**Setting the volume per atom of GaInP2 (P3m1) by biaxial strain in the (0001) plane**

Calculations with PBEsol in the unnamed plane-wave code are used to locate the biaxial strain in the (0001) plane at which the volume per atom of GaInP2 (P3m1) equals 22.662 Å³ to within 0.080 Å³. Runs are available only at -4.5, -3, -1.5 and 0 %.

A first calculation at -1.5 % yields 22.185 Å³.

The current value is too low, and stretching a crystal usually gives it more volume. This points to 0 % as the next setting. It gives 22.702 Å³.

The search is complete after two runs, since this value is within the tolerance.

By interpolation between runs, a value of exactly 22.662 Å³ corresponds to about -0.12 %.